## Target mean nearest-neighbour distance within a group of crystals of three elements

This entry searches 10 crystals of three elements for one with a mean nearest-neighbour distance of 1.86 Å, within 0.04 Å. Candidates are calculated one by one with PET-OMAD-S in UPET.

The mean atomic mass of each candidate is already known:

| candidate | structure | mean atomic mass (u) |
|---|---|---|
| NiCu2O4 | I4_1/a | 35.7 |
| CdPbTe2 | Cm | 143.7 |
| Sn2TeS3 | R-3m | 76.9 |
| AlInAs2 | P3m1 | 72.9 |
| Hf3TiC4 | Pm-3m | 78.9 |
| Al3GaIr4 | Im-3m | 114.9 |
| HfSiC2 | Cm | 57.6 |
| Si7GeC8 | P3m1 | 22.8 |
| HgBiAs | R3m | 161.5 |
| AgSbO3 | R-3 | 55.5 |

In earlier data on crystals of three elements, candidates whose mean atomic mass is higher mostly also have a mean nearest-neighbour distance that is larger. The next pick relies on this.

Sn2TeS3 is calculated first. It gives 2.64 Å.

Too high, so the search moves to a lower mean atomic mass. Si7GeC8 has 22.8 u and gives 1.89 Å.

This is the one that was looked for, with the target of 1.86 Å met.